# Finding the pressure that gives PtPb4 (P4/nbm) a chosen volume per atom

Our task is to find the pressure at which PtPb4 (P4/nbm) has a volume per atom of 25.4 Å³, within 0.1 Å³. Calculations with PBEsol, run in Quantum ESPRESSO 7.5, will answer it. The choice is restricted to 0, 1.5, 3, 4.5 and 6 GPa, since these are the only settings at which a run can be made.

Our first calculation is made at 0 GPa. It gives 26.5 Å³.

So far the value is too high. Physics gives a clear hint here: pressure lowers the volume per atom. Following that hint, we move to 3 GPa and obtain 25.4 Å³.

This is within the tolerance, and the search ends here after two runs.